The maximum atomic spin moment of YCo3 (R-3m) should come to 1.44 μB (tolerance 0.01 μB). The biaxial strain in the (0001) plane is varied, and each setting is calculated with PBEsol in GPAW 26.7.0. We can set up runs at -2.4, -1.6, -0.8 and 0 % and at no other setting.

Beginning with -1.6 %, the value comes out at 1.37 μB.

Since the value is too low and the trend is unknown, a test run follows at -2.4 %: 1.34 μB.

Drawing a straight line through the two latest results points to roughly +0.27 %. At 0 %, the nearest setting, the value is 1.43 μB.

Target reached, and the search ends after three runs.

For reference, here is the full list of runs so far, oldest first.

| strain (%) | max. spin moment of an atom (μB) |
|---|---|
| -1.6 | 1.37 |
| -2.4 | 1.34 |
| 0 | 1.43 |